A search among crystals of space group P3m1 for a target volume per atom

Which of 11 crystals of space group P3m1 has a volume per atom of 22.553 Å³, within a tolerance of 0.800 Å³? To answer this, the volume per atom of individual candidates is calculated in turn with PET-MAD-S 1.6 in UPET. For all candidates, the mean atomic mass is known in advance and is given below.

| candidate | mean atomic mass (u) |
|---|---|
| ZnPbS2 | 84.17 |
| NbSi4C5 | 26.53 |
| SiC3 | 16.03 |
| Hg2PCl | 116.90 |
| Na3Li3Sb2 | 41.66 |
| SiGe11 | 68.92 |
| YAl3B2N6 | 22.96 |
| Nb2Mo2CN3 | 53.97 |
| Ga2InBi2P | 117.20 |
| GaSb3As4 | 91.84 |
| InAg | 111.34 |

The choice of candidates draws on earlier results for crystals of space group P3m1, which indicate that a higher mean atomic mass mostly goes together with a larger volume per atom.

The calculation for YAl3B2N6, taken first, gives 10.061 Å³. To raise the result, a candidate with a higher mean atomic mass is selected, namely ZnPbS2 (84.17 u). It yields 26.282 Å³. Drawing a straight line through the two most recent results, the target corresponds to a mean atomic mass of roughly 70.10 u. Among the candidates left, SiGe11, with 68.92 u, lies closest, and its calculation gives 22.716 Å³. With this result, the crystal sought has been found, the target of 22.553 Å³ having been met after three runs.